At what pressure does Al (fcc) have a change in volume per atom of −11.80 %, to within 0.50 %? I find out with calculations in VASP 6.6.1, using PBE+D4. Calculations can be done at 5, 10, 15 and 20 GPa and at no other settings.

The first run, at 10 GPa, gives −8.80 %. That is too high, and one run does not show which way to go, so I make a second run at 5 GPa. It gives −4.94 %. Drawing a straight line through the two latest results, I expect the target at roughly 13.9 GPa. The nearest setting I can use is 15 GPa. It gives −12.01 %. This run settles the question. The setting 15 GPa gives −12.01 %.

I list all runs described above in the order in which I made them.

```
pressure (GPa),change in volume (%)
10,-8.80
5,-4.94
15,-12.01
```